Problem: 13 crystals that contain silicon are candidates for a mean nearest-neighbour distance of 1.925 Å, within 0.040 Å. We calculate them one by one with SevenNet-l3i5 in SevenNet.

Each candidate's mean atomic mass is available from the start:

```
candidate              mean atomic mass (u)
VInSi2O8 (I-4m2)                       29.2
CoIrSi2 (Pmc2_1)                       76.8
Co4Si3Ge (R3)                          49.1
HfTi2WSi4 (Pm)                         71.3
Co2Ni3Si10 (Immm)                      38.3
CeCu2SiGe (I4mm)                       73.6
HfSi2SnO8 (Cmm2)                       40.1
TiNbSi3Ge (C2)                         49.6
W3Si5Ge (Cm)                           85.0
HgPtSi (half-Heusler)                 141.3
ZrTiSi2O8 (I-4m2)                      26.9
Sc2ZnSi (P4/mmm)                       45.8
Si7Ge4PbC4 (P3m1)                      46.4
```

Earlier results for crystals that contain silicon show that a higher mean atomic mass mostly goes with a larger mean nearest-neighbour distance. This guides the choice.

The search begins with VInSi2O8, giving 1.713 Å. The result is below the target, so we move to a higher mean atomic mass and take Sc2ZnSi, at 45.8 u. Result: 2.840 Å. Too high, so the next pick has a lower mean atomic mass: Co2Ni3Si10, 38.3 u, giving 2.320 Å. Solution. To reach 1.925 Å, the wanted crystal would need a mean atomic mass between 29.2 u and 38.3 u, as follows from the results and the search rule. No untried candidate falls in this interval, and the search closes here. The closest value obtained was 1.713 Å, for VInSi2O8.